The share of Si replaced by P is sought at which Si3Sn (P2/m) has a lattice parameter a of 5.7185 Å, within 0.0030 Å, using calculations with PET-MAD-S 1.6 in UPET. Runs could be performed at 0, 4.17, 8.33 and 16.67 % and at no other settings.

The search starts at 0 %, which gives 5.7422 Å. The first run, at the extreme end of the available settings, gives a value above the target, so only the settings on one side remain. The next is 8.33 %, which gives 5.7119 Å. Since the target falls between the results at 0 % and 8.33 %, the next run is at 4.17 %, which gives 5.7272 Å. The search ends without a match. The settings 4.17 % and 8.33 % are neighbours whose results bracket the target of 5.7185 Å, though both miss the tolerance. The closest result is that of 8.33 %, at 5.7119 Å, and a linear estimate puts the target at about 6.5 %.